Search for the share of Sb replaced by As at which InSb (I-4m2) reaches a given density

Goal: a density of 7.11 g/cm³ for InSb (I-4m2), within 0.01 g/cm³, by varying the share of Sb replaced by As. All runs use PBEsol in the unnamed code. Calculations can be run at 0, 25, 50, 75 and 100 % and at no other settings.

The search starts at 0 % with a result of 7.36 g/cm³. The first run was made at an end of the range, and its value exceeds the target. This leaves settings on one side only, and 50 %, run next, gives 7.25 g/cm³. Not far enough yet. The run at 100 %, further in the same direction, gives 7.11 g/cm³. This is within the tolerance, so the search ends.